## Locating the biaxial strain in the (100) plane that gives Na2Zn2O3 (P2_1/c) a chosen minimum direct gap

Target: a minimum direct gap of 1.633 eV for Na2Zn2O3 (P2_1/c), within 0.006 eV. The setting varied is biaxial strain in the (100) plane, and each run uses r2SCAN in GPAW. Calculations are restricted to -3.6, -2.4, -1.2 and 0 %, with no values in between.

The first run, at 0 %, gives 1.559 eV. The search began at one end of the range, where the value came out too low. Moving to the only side left, -1.2 % gives 1.596 eV.

The straight line through the two most recent runs meets the target at about -2.4 %. At -2.4 %, the nearest setting, the result is 1.629 eV. The result is close enough to the target, and no further runs are needed.